Among 15 point defects in crystals that contain aluminium, which one has a substitution energy of 2.22 eV, to within 0.20 eV? Each candidate is calculated in turn with r2SCAN, using the unnamed plane-wave code. For each candidate the change in volume per atom is known from earlier work, and the values are shown below.

| candidate | crystal structure | defect | change in volume (%) |
|---|---|---|---|
| TaAlCo2 | Heusler | Pb-doped, cell of 32 atoms | 2.1 |
| AlP | NiAs type | S-doped, cell of 48 atoms | 0.1 |
| AlGa2InO6 | R3 | Hg-doped, cell of 40 atoms | 3.1 |
| HfNbAlC | P-3m1 | B-doped, cell of 32 atoms | 1.0 |
| Al2GaP3 | P3m1 | Zn-doped, cell of 24 atoms | -0.2 |
| MnAl2FeRh4 | P4/mmm | Co-doped, cell of 32 atoms | -0.6 |
| AlPt2 | Pnma | Cd-doped, cell of 24 atoms | 1.8 |
| AlFeCo2 | Heusler | Si-doped, cell of 32 atoms | -0.5 |
| AlPd | P2_13 | Ga-doped, cell of 32 atoms | 0.1 |
| AlCu2BS4 | I-4 | Zn-doped, cell of 32 atoms | 0.3 |
| Al12CuRu | Amm2 | Zn-doped, cell of 56 atoms | -0.1 |
| GaAlP2 | R3m | In-doped, cell of 28 atoms | 1.5 |
| Al2CuAgTe4 | I-4 | P-doped, cell of 32 atoms | -2.2 |
| Al2Ni3Cu3 | P-4m2 | Pd-doped, cell of 32 atoms | 1.4 |
| ZnAl2O4 | spinel | As-doped, cell of 28 atoms | 3.6 |

Earlier results for point defects in crystals that contain aluminium show that those with a larger change in volume per atom mostly have a higher substitution energy, and we use this to guide the choice.

Our first candidate, As-doped ZnAl2O4, gives 5.39 eV.

This is too high, so the next candidate should have a smaller change in volume per atom: Cd-doped AlPt2, with 1.8 %. It gives 2.24 eV.

That matches the target of 2.22 eV within the tolerance, and the search is complete after two runs.